The task is to find the biaxial strain in the (0001) plane at which TaWSiC (R3m) has a density of 12.115 g/cm³, within 0.020 g/cm³. For this, calculations are made with PBE in GPAW 26.7.0. Calculations can be run only at the following settings: -2, -1, 0, +1 and +2 %.

The search is started at 0 %, where 12.291 g/cm³ is obtained.

So far the result is too high. It is known that stretching a crystal usually lowers its density. Accordingly, +2 % is tried next, and 12.105 g/cm³ is obtained.

The difference from the target, 12.115 g/cm³, is now within the tolerance, so the search can be ended.

For exactly 12.115 g/cm³, a setting of about +1.89 % would be needed, if the runs are interpolated.